# Finding the right biaxial strain in the (001) plane for a chosen strain normal to the plane in ScAlGaInO6 (Cm)

The goal is a strain normal to the plane of 0.426 % for ScAlGaInO6 (Cm), give or take 0.090 %. The question is what biaxial strain in the (001) plane gets there. We use PBE calculations in VASP to find out. Runs were possible at a fixed set of settings only. These were -1.5, -0.75, +0.75 and +1.5 %.

The first run is at -1.5 %. It gives 0.974 %. The current value is too high. Here the physics helps, since a crystal that is stretched in a plane usually gets thinner across it. The next setting is therefore +0.75 %. It gives -0.448 %. A straight line through the last two runs hits the target at about -0.63 %. The nearest available setting is -0.75 %. It gives 0.473 %. This is close enough to the target of 0.426 %. The search stops after three runs.